### Finding the right biaxial strain in the (0001) plane for the volume per atom of Ge2SnTe3 (P-3m1)

The question was at which biaxial strain in the (0001) plane the volume per atom of Ge2SnTe3 (P-3m1) reaches 28.36 Å³, to within 0.05 Å³. I've tried to answer it with PBE calculations in VASP. The calculations can only be run at -2, -1, 0 and +1 %.

The first run, at 0 %, gave 28.99 Å³. So far the value had come out too high. As stretching a crystal usually gives it more volume, the sensible next step was -2 %, and that run gave 28.36 Å³. That falls within the tolerance, so no further runs were needed.